Among 9 crystals that contain lithium, I looked for one with a band gap of 2.33 eV within 0.20 eV, calculating the band gap with vdW-DF-cx in SIESTA 5.4.2 for one candidate at a time.

Earlier calculations provide the mean nearest-neighbour distance for each of the candidates. These values are collected in the table below.

| candidate | structure | mean nearest-neighbour distance (Å) |
|---|---|---|
| LiAlO2 | R-3m | 1.980 |
| LiNbAlSbO6 | Pm | 1.928 |
| Li2ZnSnS4 | I-4 | 2.377 |
| LiVO3 | R-3 | 1.799 |
| LiIn2Pt | Heusler | 2.853 |
| Li4PCl | R-3m | 2.469 |
| LiSbTe2 | P-3m1 | 3.013 |
| Cs2LiLaCl6 | Fm-3m | 2.823 |
| Li2HfWO6 | R3 | 1.959 |

I chose candidates using a trend seen in earlier results for crystals that contain lithium: those with a larger mean nearest-neighbour distance mostly have a smaller band gap. The first candidate was LiAlO2, for which I obtained a band gap of 6.14 eV. Since the result is above the target, the next candidate was LiIn2Pt, with a larger mean nearest-neighbour distance of 2.853 Å. This gave 0.00 eV. Drawing a straight line through the two most recent points, I expect the target at a mean nearest-neighbour distance of roughly 2.522 Å. I therefore calculated Li4PCl, whose mean nearest-neighbour distance of 2.469 Å is the closest left, and obtained 0.66 eV. That is too low. Moving to a smaller mean nearest-neighbour distance, I calculated Li2ZnSnS4, whose mean nearest-neighbour distance is 2.377 Å, and found 2.06 eV. The search did not yield a crystal with the target value of 2.33 eV. From the trend in my results and the rule I followed, the mean nearest-neighbour distance of such a crystal should lie between 1.980 Å and 2.377 Å, but no candidate that I have not yet computed falls there. The closest was Li2ZnSnS4, with 2.06 eV.